Which of 9 crystals of space group Pm-3m has a volume per atom of 14.435 Å³, within 0.200 Å³? The volume per atom is calculated with revPBE+U in VASP 6.6.1 for one candidate at a time.

Listed below is the mean atomic mass of every candidate, which is known in advance.

| candidate | mean atomic mass (u) |
|---|---|
| YRh3C | 82 |
| DyRh3C | 97 |
| Mg3ZnO4 | 25 |
| EuB6 | 31 |
| CeB6 | 29 |
| SrB6 | 22 |
| LuRh3C | 99 |
| LaB6 | 29 |
| ErRh3C | 98 |

The choice is guided by earlier results for crystals of space group Pm-3m: in these, a higher mean atomic mass mostly comes with a larger volume per atom.

The first candidate is Mg3ZnO4, and its volume per atom comes out as 9.709 Å³. Since the result is too low, the next candidate has a higher mean atomic mass. This is LuRh3C, at 99 u, and it gives 14.370 Å³. Since this is within the tolerance of the target value, this crystal is the one that was looked for, found after two runs.